This search looks for the biaxial strain in the (001) plane giving NbS3 (P-1) a strain normal to the plane of 0.52 %, with a tolerance of 0.10 %. Each run is an HSE06+D3 calculation in VASP 6.6.1. The set-up allows -1.6, -0.8, +0.8 and +1.6 % only, so any answer has to come from one of these.

A first calculation at +0.8 % comes out at −0.48 %. −0.8 % was chosen next because a crystal that is stretched in a plane usually gets thinner across it and the last value was too low. It comes out at 0.50 %. Inside the tolerance, so no further runs are needed. Two runs in all.